Screening crystals that contain tantalum for one particular transverse speed of sound

Among 15 crystals that contain tantalum, we look for a transverse speed of sound of 2.49 km/s, within 0.09 km/s. Calculations with PBEsol in the unnamed plane-wave code handle one candidate at a time.

For each candidate, the volume per atom comes from earlier calculations. They are listed below.

| candidate | structure | volume per atom (Å³) |
|---|---|---|
| TaNb5N6 | P-62m | 10.4 |
| TiTaMo2Si4 | Pmm2 | 14.8 |
| TaSi2 | Fddd | 14.4 |
| Ta5NbN6 | P-62m | 10.4 |
| TaN | rock salt | 10.5 |
| TaNb3CN3 | P3m1 | 13.0 |
| Hf2Ta3 | C2/m | 19.0 |
| KTaO3 | cubic perovskite | 12.7 |
| TaNbN2 | Amm2 | 10.4 |
| TaAgO3 | cubic perovskite | 12.3 |
| LiTaO3 | cubic perovskite | 12.1 |
| Ta3Nb | Fm-3m | 17.6 |
| Ti3TaSi2Ge2 | Pmmm | 15.2 |
| NaTaO3 | cubic perovskite | 12.3 |
| TaNi2Si2 | I4/mmm | 12.6 |

The choice of candidates draws on a trend seen in crystals that contain tantalum. There, a larger volume per atom mostly goes with a lower transverse speed of sound. First up is KTaO3, with a result of 4.28 km/s. The result is too high. The next pick is Ta3Nb, with a larger volume per atom of 17.6 Å³. It returns 2.05 km/s. The result falls short. We turn to a crystal with a smaller volume per atom: Ti3TaSi2Ge2, at 15.2 Å³. Its result is 2.80 km/s. The search ends here without a match. Judging by the results so far and the rule that guided the search, the wanted crystal should have a volume per atom between 15.2 Å³ and 17.6 Å³. None of the untried candidates falls in that range. The closest result came from Ti3TaSi2Ge2, with 2.80 km/s.